Aim: among 14 crystals of space group P3m1, find one with a minimum direct gap of 0.694 eV, within 0.060 eV. Candidates are calculated one by one with LDA in SIESTA. All structures had been relaxed with PBEsol prior to the calculations.

Candidates with their known mean atomic mass:

```
candidate,mean atomic mass (u)
HfSi4C5,35.09
Y3GaN4,49.06
Al2InAs3,65.59
MgZn2O3,33.84
Zn4TeSe2S,72.39
Mg2TeS,52.07
Si4SnC5,29.11
YScAlN3,33.81
ScAlB2N4,18.70
ZnPbSe2,107.63
YScInN3,48.45
YScGaN3,40.93
Zn2CdHgS4,71.50
TiSi4C5,22.03
```

Among crystals of space group P3m1, those with a higher mean atomic mass have mostly had a smaller minimum direct gap in earlier results. The choice follows this trend.

Run 1: HfSi4C5. Result 1.287 eV. Since the value is above the target, Al2InAs3 follows, with its higher mean atomic mass of 65.59 u. It gives 0.852 eV. The last two results, joined by a straight line, place the target near a mean atomic mass of 76.67 u. Of the remaining candidates, Zn4TeSe2S (72.39 u) is closest. Result 0.436 eV. Straight-line estimate: mean atomic mass 68.17 u. Next: Zn2CdHgS4, at 71.50 u. Result 0.736 eV. Search complete after four runs: Zn2CdHgS4, with 0.736 eV.